Si3SnO8 (Fmm2): vary pressure until the change in volume per atom is -5.1 % (tolerance 0.2 %). Calculated with WC using SIESTA. Runs are available only at 1, 2, 3 and 4 GPa.

Run 1, at 1 GPa: -1.2 %. Result of the first run is above the target. That run already sat at the limit of the range, so the search can only move one way. 2 GPa gives -2.4 %. A line through the last two results gives about 4.2 GPa. Nearest setting is 4 GPa, result -5.1 %. This is within the tolerance around the target of -5.1 %, so the search ends here after three runs.